## Reaching a set density in HfCoSi2Ge2 (R3m) by changing the biaxial strain in the (11-20) plane

For HfCoSi2Ge2 (R3m), which biaxial strain in the (11-20) plane brings the density to 7.653 g/cm³, within 0.010 g/cm³? We calculate it with PBE, using VASP. The settings we can actually compute are -3, -2, -1 and 0 %, and no others.

The first calculation is at 0 %, and it gives 7.404 g/cm³. The current value is too low, and stretching a crystal usually lowers its density. So the next run uses -1 %. The result is 7.486 g/cm³. A straight line through the last two runs reaches the target at about -3.0 %. The nearest available setting is -3 %, and it gives 7.650 g/cm³. That is inside the tolerance. No further runs are needed.